# Which biaxial strain in the (001) plane gives ZrHfO4 (P-4m2) the wanted strain normal to the plane

This section looks for the biaxial strain in the (001) plane at which the strain normal to the plane of ZrHfO4 (P-4m2) is 0.3 %, within 0.1 %. All runs use PBE in VASP. The accessible settings are limited to -1.6, -0.8, +0.8 and +1.6 %, and no intermediate values can be run.

The first run, at -1.6 %, gives 0.8 %. Physically, a crystal that is stretched in a plane usually gets thinner across it. The value so far being too high, the next run uses +0.8 % and produces -0.3 %. The last two runs, joined by a straight line, put the target near -0.51 %. -0.8 % is the closest available setting and gives 0.4 %. This meets the target of 0.3 % within the tolerance, and no further runs are needed after three runs.